# A wanted density and where to find it among crystals of space group R-3m

In this example we search 13 crystals of space group R-3m for a density of 10.44 g/cm³, allowing 0.30 g/cm³, and we calculate the density of one candidate at a time with PBE in VASP. The table below lists the mean atomic mass of every candidate, which is known in advance.

| candidate | mean atomic mass (u) |
|---|---|
| Ag2IF | 90.41 |
| BaPbI2F2 | 106.05 |
| ScAgF4 | 38.14 |
| Cs4VBiCl12 | 67.61 |
| HgAsSe2 | 108.36 |
| PtGe | 133.86 |
| Na4PdPtF12 | 34.52 |
| CdHg | 156.50 |
| MgAl | 25.64 |
| HgPbS2 | 117.98 |
| ZrTi4N5 | 35.27 |
| Al4CoNiRu2 | 53.46 |
| TaWB2 | 96.60 |

Within crystals of space group R-3m, earlier results show that a higher density is mostly found together with a higher mean atomic mass, and we let this guide the choice.

1. For the first candidate, ScAgF4, the density comes to 4.63 g/cm³.
2. To raise the result, a candidate with a higher mean atomic mass is selected: HgAsSe2 (108.36 u), giving 7.56 g/cm³.
3. As the last result is too low, we pick CdHg, whose mean atomic mass of 156.50 u is higher, and find 10.45 g/cm³.

Since this is within the tolerance of the target, this crystal is the one we were looking for.